Among 11 films with (110) faces, I wanted to find one with an ionisation energy of 8.262 eV, allowing 0.100 eV. Rather than calculating all of them, I computed the ionisation energy with HSE06@PBE in GPAW 26.7.0 for one candidate after another. The geometries come from an earlier relaxation with PBE.

From earlier calculations, the band gap of each candidate is already known. I list these values in the following table.

\begin{tabular}{lrrr}
\hline
candidate & crystal structure & film & band gap (eV) \\
\hline
ZnS(110) & zinc blende & 5.8 Å & 3.528 \\
Mg2As2O7(110) & C2/m & 5.2 Å & 5.011 \\
Si2N2O(110) & Cmc2\_1 & 4.7 Å & 4.776 \\
ZnGeP2(110) & I-42d & 7.8 Å & 1.373 \\
Pb2TeS(110) & P4/mmm & 6.3 Å & 1.306 \\
KCl(110) & CsCl type & 8.1 Å & 5.359 \\
SnS2(110) & I-42d & 10.9 Å & 2.552 \\
AgPS3(110) & C2/m & 11.3 Å & 2.662 \\
CsKSnCl6(110) & F-43m & 7.4 Å & 4.074 \\
CdF2(110) & fluorite & 5.8 Å & 4.716 \\
GeSiC2(110) & I-42d & 9.5 Å, H-capped & 3.089 \\
\hline
\end{tabular}

In earlier results for films with (110) faces, the band gap and the ionisation energy have mostly risen together, a larger band gap going with a higher ionisation energy. I follow this trend in picking the next candidate.

The search starts with ZnS(110). Its ionisation energy is 6.874 eV. The result is below the target. Moving to a larger band gap, I took Mg2As2O7(110), at 5.011 eV, which gives 9.059 eV. On a linear estimate, the target corresponds to a band gap of about 4.470 eV. Among the candidates not yet tried, CdF2(110) is closest with 4.716 eV. Its result is 8.896 eV. This is too high, so I turned to a crystal with a smaller band gap: CsKSnCl6(110), whose band gap is 4.074 eV. It gives 8.207 eV. That matches the target of 8.262 eV, and the search among the crystals is complete.